A worked search through crystals that contain nitrogen for a given minimum direct gap

Here it is shown how one of 13 crystals that contain nitrogen can be found with a minimum direct gap within 0.1 eV of 0.9 eV. Each calculation is made with TPSS in VASP and covers a single candidate. For the relaxation of the crystal structures, which was done before these calculations, PBEsol had been used.

The mean atomic mass of each candidate is already known and is listed in the following table.

```
candidate   structure  mean atomic mass (u)
GaAlN2          P-4m2                    31
Y2ScAlN4         R-3m                    38
Sc2AlN3         P-3m1                    26
Si3N4          P6_3/m                    20
AlGa3In2N6       P31m                    46
MgSiN2         Pna2_1                    20
ScGaIn2N4         R3m                    50
Sc3InN4          R-3m                    38
ScAlGaN3         I4mm                    31
Si5GeN8           I-4                    23
Y2ScGaN4         R-3m                    44
Ga2InN3        Cmc2_1                    49
ScAlN2           C2/m                    25
```

Among crystals that contain nitrogen, a higher mean atomic mass has mostly been found together with a smaller minimum direct gap in earlier results. The search is guided by this rule.

A value of 1.4 eV is obtained for Y2ScGaN4, the first candidate. The value is too high. The next candidate is therefore AlGa3In2N6, whose mean atomic mass of 46 u is higher, and 1.2 eV is found for it. If a straight line is drawn through the last two results, the target is expected at a mean atomic mass of about 49 u. The closest candidate left is Ga2InN3 (49 u), for which 1.0 eV is obtained. Since the result is close enough to the target, 0.9 eV, this crystal is taken as the answer.